# The volume per atom of YSe (rock salt) as a function of pressure

Using PBE in CP2K, we search for the pressure that gives YSe (rock salt) a volume per atom of 23.92 Å³, within a tolerance of 0.03 Å³. Only the settings 0, 0.5, 1 and 1.5 GPa can actually be computed here.

Starting at 0 GPa, we obtain 24.00 Å³.

So far the result is too high. We know that pressure lowers the volume per atom. That points us to 1 GPa, and this run gives 23.71 Å³.

The last two runs, joined by a straight line, point to roughly 0.28 GPa. We take 0.5 GPa, the nearest option, which gives 23.86 Å³.

There is no setting that meets the target. It lies between the results for 0 GPa and 0.5 GPa, and neither is close enough. We keep 0.5 GPa as the closest, with 23.86 Å³, and note that a linear interpolation gives about 0.29 GPa for 23.92 Å³.